Question: which of these 12 crystals of space group R3m reaches an effective electron mass of 0.56 mₑ, within 0.02 mₑ? We answer it with LAK in VASP, one candidate per run. Before these calculations, the structures were relaxed with a different method, r2SCAN. For each candidate, the minimum direct gap is known from earlier work. Here are the values.

```
candidate   minimum direct gap (eV)
Al3GaInP5                       2.2
WSiSn2O8                        2.7
AlGa3InSb5                      0.4
KLiTa2O6                        2.3
AlGa3InP5                       2.0
NaBrO3                          4.0
Mg5Te4S                         2.7
YTaNi2Sn2                       1.0
ZnAlSbTe                        1.9
Mg2Cd3Te5                       1.8
Sc2AlGa2N5                      2.8
Al3InSb2P2                      1.2
```

Among crystals of space group R3m, the effective electron mass is mostly larger where the minimum direct gap is larger. This is known from earlier results. We choose candidates with it in mind.

Candidate 1 is Mg2Cd3Te5. We get an effective electron mass of 0.14 mₑ. Too low. We move to a larger minimum direct gap and choose Sc2AlGa2N5, whose minimum direct gap is 2.8 eV. The result is 0.55 mₑ. This matches the target of 0.56 mₑ. The search ends here.